This section seeks the biaxial strain in the (100) plane at which SrRuO3 (I4/mcm) attains a density of 6.279 g/cm³, to within 0.010 g/cm³, using r2SCAN as implemented in VASP. Calculations are available only at -1.2, 0, +1.2 and +2.4 %, so the answer can be given only in terms of these settings.

A first calculation at 0 % gives a value of 6.449 g/cm³.

The value obtained so far is too high, and since stretching a crystal usually lowers its density, the next run was placed at +2.4 %, which gave 6.279 g/cm³.

Since this agrees with the target of 6.279 g/cm³ within the tolerance, no further runs are needed.